In this example we search for a value of the biaxial strain in the (0001) plane. At that value, the strain normal to the plane of AlGa2As2P (P3m1) should be -0.54 %, give or take 0.06 %. We use GFN1-xTB in tblite for every run. Only the following settings can be chosen for a run: -1, -0.5, +0.5 and +1 %.

We begin at -0.5 %. The first run gives 0.35 %. The current value is too high. Here the physics helps, since a crystal that is stretched in a plane usually gets thinner across it. The next setting is therefore +1 %. It gives -0.51 %. This result is within the tolerance. No more runs are needed.